**Search over biaxial strain in the (0001) plane for the Fermi velocity of CoNi3 (R-3m)**

Search over biaxial strain in the (0001) plane for CoNi3 (R-3m). Goal: Fermi velocity = 2.975 ×10⁵ m/s within 0.020 ×10⁵ m/s. Runs: LDA, VASP. Runs are available only at -1.5, 0, +1.5 and +3 %.

Start at 0 %. Result: 2.892 ×10⁵ m/s. Value too low. Probe at +1.5 % to find the direction: 2.786 ×10⁵ m/s. Estimate by straight line: -1.2 %. Next run at -1.5 %: 2.987 ×10⁵ m/s. The result is close enough to 2.975 ×10⁵ m/s. Search ends.